## Target lattice parameter a for Si7Ge3 (R3m) and the pressure that gets there

We want the pressure that brings the lattice parameter a of Si7Ge3 (R3m) to 3.98 Å, give or take 0.01 Å. Calculations with GFN1-xTB, run in tblite, are used to find it. Runs can only be done at 0, 1.5, 3 and 6 GPa. Nothing in between is available.

A first calculation at 0 GPa comes out at 4.00 Å.
Current result too high. Physically, pressure usually shortens the lattice parameters. That points towards 1.5 GPa, which returns 3.98 Å.
Inside the tolerance, so no further runs are needed. Two runs in all.